The task was to find the biaxial strain in the (010) plane at which the band gap of GaInS3 (Cmc2_1) reached 2.0 eV, within 0.1 eV. This was answered with calculations using r2SCAN+rVV10 in VASP. Structural relaxation had been carried out earlier with r2SCAN+D3(BJ), and the relaxed structures were used as given. Runs could be carried out only at -1.5, -0.75, 0, +0.75 and +1.5 %.

The search began with a run at 0 % and a result of 2.3 eV. Because the value was too high and one run could not tell the direction, the next run was placed at +0.75 %. It gave 2.2 eV.

The last two runs, joined by a straight line, pointed to about +2.25 %. The next run was therefore made at +1.5 %, the nearest available setting, and gave 2.0 eV. This met the requirement, and no further runs were made.